The question was which of 11 crystals of space group P4mm had a density of 5.8 g/cm³, within 0.2 g/cm³. The density was calculated for one candidate at a time with PBE in VASP. Below, the already known mean atomic mass is listed for every candidate.

```
candidate  mean atomic mass (u)
CrSbC3                       42
ZnCu                         64
Cd2S                         86
CaZrB2                       38
Ca2Al2O                      30
WSi2B2                       52
Te2I3                       127
Sc3B2N                       28
Zn3GeN                       57
Be3TeSe2                     52
KCl                          37
```

For crystals of space group P4mm, earlier results indicated that the density was mostly higher where the mean atomic mass was higher. This rule guided the search.

1. The search began with WSi2B2, which gave 7.6 g/cm³.
2. The value lay above the target, so Sc3B2N, with a lower mean atomic mass (28 u), followed. It gave 3.4 g/cm³.
3. Drawing a straight line through the previous two results pointed to a mean atomic mass of about 42 u. Among those left, CrSbC3 (42 u) was closest. Its result was 5.8 g/cm³.

With this result the crystal sought was found, and no further candidates were calculated.